There are 8 sheets that contain oxygen to choose from. We want one with an ionisation energy of 6.9 eV, give or take 0.1 eV. We calculate one candidate at a time with PBE in CP2K 2026.2. The crystal structures were relaxed with PBE+D3(BJ) before these calculations.

Earlier calculations give the band gap for each candidate. They are listed in the table below.

| candidate | form | band gap (eV) |
|---|---|---|
| WO2 | single layer | 1.41 |
| PtO2 | turned 180°, O over a deeper O | 1.50 |
| NbIBrO | single layer | 0.79 |
| TaVO5 | 2 layers | 1.81 |
| Ta2Mo2O11 | 2 layers | 2.66 |
| WMoO4 | 5 layers | 0.84 |
| CdMoTeO6 | single layer | 3.29 |
| Nb2O5 | 2 layers | 2.74 |

For sheets that contain oxygen, earlier results show that the band gap and the ionisation energy mostly rise together. So a larger band gap points to a higher ionisation energy. I chose candidates with this in mind.

1. We start with TaVO5. The result is 8.7 eV.
2. The value is too high, so the next crystal needs a smaller band gap. We try NbIBrO (0.79 eV) and get 5.6 eV.
3. Fitting a straight line to the last two results, we expect the target at a band gap of about 1.22 eV. The best match left is WO2, with 1.41 eV. This gives 6.7 eV.
4. We draw a straight line through the last two results. It meets the target at a band gap of about 1.52 eV. The nearest remaining crystal is PtO2 (1.50 eV). Its result is 6.9 eV.

It meets the target within the tolerance. The search needed four runs to find this crystal.